Matching a set elastic constant C12 within a group of crystals that contain selenium

We search 11 crystals that contain selenium for an elastic constant C12 of 38.8 GPa, within 1.0 GPa. Each candidate needs its own calculation. These use PET-OMat-S in UPET 0.3.1. For each candidate, the volume per atom is already known from previous calculations. The table collects them.

```
candidate          volume per atom (Å³)
Be3CdSe2S2 (R3m)                 18.437
CdSnTeSe (R3m)                   28.552
K3NbSe4 (R3c)                    33.961
HgSe (P3_221)                    29.333
Mg2SeS (P3m1)                    24.960
HgPbTeSe (P3m1)                  39.267
MgHgTeSe (P3m1)                  31.913
Ge5TeSe2S2 (R-3m)                22.461
MnCuAgSnSe4 (I-4)                25.785
ZnAg2SiSe4 (I-4)                 24.905
Zn2SeS (P3m1)                    21.901
```

Earlier results for crystals that contain selenium show a trend. Those with a larger volume per atom mostly have a lower elastic constant C12. We use this to choose the next candidate.

MgHgTeSe is calculated first. Its elastic constant C12 is 33.0 GPa.

Too low. We move to a smaller volume per atom and choose HgSe (29.333 Å³). The result is 4.6 GPa.

Here the rule of thumb does not hold. The result for HgSe went the wrong way. The volume per atom is not the only thing that counts. We try further candidates. We are below the target. Next is Zn2SeS, with a smaller volume per atom of 21.901 Å³. Its result is 46.0 GPa.

Draw a straight line through the last two points. It meets the target at a volume per atom of about 23.194 Å³. We take Ge5TeSe2S2, with 22.461 Å³, which gives 39.5 GPa.

The result is close enough to the target. This crystal is the answer.